The task is to find, among 8 crystals that contain germanium, a crystal whose effective hole mass is 3.683 mₑ to within 0.100 mₑ. Each candidate is calculated separately using VASP with mBJ. The starting point was a set of structures relaxed earlier with HSE06. For each candidate, the minimum direct gap from earlier calculations is listed below.

| candidate | structure | minimum direct gap (eV) |
|---|---|---|
| TiGeO3 | cubic perovskite | 2.71 |
| GeO2 | P4_12_12 | 6.34 |
| Li8GeSnO8 | Amm2 | 5.28 |
| GeS2 | P4_12_12 | 3.15 |
| CaGe2O5 | C2/c | 4.78 |
| HfGeN2O | Cc | 5.17 |
| GeTe2 | P4_12_12 | 1.43 |
| GeSe2 | P4_12_12 | 2.23 |

For crystals that contain germanium, the effective hole mass is mostly larger where the minimum direct gap is larger, according to earlier results. This guided my choice.

The first calculation, for HfGeN2O, gives 3.464 mₑ. The value is below the target. I therefore chose Li8GeSnO8, with its larger minimum direct gap of 5.28 eV, and got 1.984 mₑ. Against the rule of thumb, Li8GeSnO8 took the result further from the target. The minimum direct gap is clearly not the only factor, and the search goes on. Since the result is too low, I moved to GeO2, whose minimum direct gap is larger at 6.34 eV. The result is 3.617 mₑ. With this result, I have found the crystal I was looking for, after three runs.